The aim was a minimum direct gap of 0.710 eV for Ga2TeSe (R3m), within 0.030 eV, by varying the biaxial strain in the (0001) plane. Calculations used LDA in CP2K. Only -3.6, -2.4, -1.2 and 0 % are available as settings for the runs.

A first calculation at 0 % yields 0.258 eV.

Since the first run used an extreme setting and came out too low, the search could only continue in one direction. -2.4 % was next and gave 0.729 eV. This lies within the tolerance, which ends the search after two runs.